Search for the biaxial strain in the (001) plane that gives TiNbGa2 (Pmmm) a target minimum optical phonon frequency

For TiNbGa2 (Pmmm), the biaxial strain in the (001) plane is varied until the minimum optical phonon frequency equals 95.70 cm⁻¹ within 1.00 cm⁻¹. All runs use LDA in GPAW. No settings other than -2.25, -1.5, -0.75 and 0 % are available for runs.

First, -2.25 % is tried, giving 108.52 cm⁻¹.

An extreme setting was used first and produced a result above the target. Only one side of the range is left to search. -1.5 % gave 102.85 cm⁻¹.

A straight line through the two latest results meets the target at about -0.55 %. The setting -0.75 % is taken as nearest and gives 96.07 cm⁻¹.

The target of 95.70 cm⁻¹ is met within the tolerance. The search is complete after three runs.